# A target effective electron mass: choosing among crystals that contain niobium

To find which of 16 crystals that contain niobium has an effective electron mass of 0.290 mₑ, within 0.040 mₑ, we run PBEsol calculations in VASP on one candidate at a time.

Here is the minimum direct gap of each candidate, as found in earlier calculations.

```
candidate,minimum direct gap (eV)
NbVWO8 (Cm),1.86
K6TaNbSe8 (R3),1.82
Li4LaNbN4 (P2/m),0.93
KNaTaNbO6 (Pmmm),1.86
TaNbAl2O8 (Imm2),2.26
Mg2NbAlO6 (Fm-3m),1.66
KNaTaNbO6 (R3),4.18
TaNbS5 (Pmm2),0.88
Ba3SrTaNbO9 (P3m1),3.19
Na2NbSbO6 (P4/mmm),1.83
Nb2Pd3Se8 (Pbam),0.56
NbPO5 (Pnma),2.38
KLiNb2O6 (R32),1.94
TaNb2AsO10 (P4mm),0.93
LaNbO4 (Cmmm),2.41
Ta2NbTl3B2O12 (Amm2),2.25
```

Earlier results for crystals that contain niobium show that those with a larger minimum direct gap mostly have a larger effective electron mass. We use this to guide the choice.

The calculation for KLiNb2O6, the first candidate, gives 0.484 mₑ. That is too high, so the next crystal should have a smaller minimum direct gap: Mg2NbAlO6, with 1.66 eV. It gives 0.314 mₑ. So this is the crystal we wanted, found after two runs.